Which biaxial strain in the (0001) plane brings the density of RbKSn2O3 (R-3m) to 4.74 g/cm³, within 0.01 g/cm³? LDA calculations in VASP are made at several settings to find out. Runs are available only at -0.8, 0, +0.8 and +1.6 %.

The first run, at 0 %, gives 4.67 g/cm³. It is known that stretching a crystal usually lowers its density. The value so far being too low, -0.8 % was chosen next and gave 4.74 g/cm³. This meets the target of 4.74 g/cm³ within the tolerance, and the search stops after two runs.